Finding the strain along [111] under uniaxial stress at which Zr3Sn (Fm-3m) reaches a target mean nearest-neighbour distance

Here the strain along [111] under uniaxial stress is varied until the mean nearest-neighbour distance of Zr3Sn (Fm-3m) comes to 3.0600 Å, allowing 0.0020 Å either way. Each run is a PBE calculation in CP2K. The set of settings is fixed at 0, +1.5, +3 and +4.5 %, and runs outside that set are not possible.

At 0 % the result is 3.0739 Å.

The first run used a setting at one end of the range, and its value came out too high. That leaves only the settings on one side, so the next run uses +1.5 %. It gives 3.0642 Å.

That moved in the right direction but not far enough. Going further, to +4.5 %, gives 3.0482 Å.

The target lies between the results at +1.5 % and +4.5 %, so the next run is at +3 %, between the two. It gives 3.0556 Å.

No setting hits the target. The target of 3.0600 Å lies between the results for +1.5 % and +3 %, which are neighbouring settings, but neither result is within tolerance. The closest is +1.5 %, with 3.0642 Å. A straight line between the two results reaches the target at about +2.2 %.